Pressure as a control parameter for the lattice parameter a of HfVCu2O4 (P4/mmm)

The pressure at which the lattice parameter a of HfVCu2O4 (P4/mmm) reaches 4.275 Å, within 0.005 Å, was determined from PBEsol calculations performed with VASP. The available settings are restricted to 0, 4, 8 and 16 GPa.

The first calculation, performed at 0 GPa, yielded 4.325 Å. The value obtained so far was too high. Since pressure usually shortens the lattice parameters, the search moved to 4 GPa, which gave 4.298 Å. A straight line through the last two runs reaches the target at about 7.4 GPa. The nearest available setting, 8 GPa, gave 4.273 Å. The deviation from the target of 4.275 Å is smaller than the tolerance, and the search was stopped at this point.